Calculations with r2SCAN, performed in VASP, are used to find the biaxial strain in the (001) plane that brings the band gap of SiGe (Pmma) to 0.450 eV within 0.009 eV. Runs are possible at -1.5, -1, -0.5 and 0 % only, and no other settings were considered.

The first calculation, at -1.5 %, gives 0.391 eV. A value that was too low was obtained at the extreme setting used first, so that only one side of the range was left to be searched. The calculation with -0.5 % gave 0.518 eV. A linear estimate from the last two runs places the target at about -1.04 %. The calculation is therefore performed at -1 %, the closest available setting, and yields 0.454 eV. Since the deviation from 0.450 eV is within the tolerance, this setting was accepted and the search was terminated after three runs.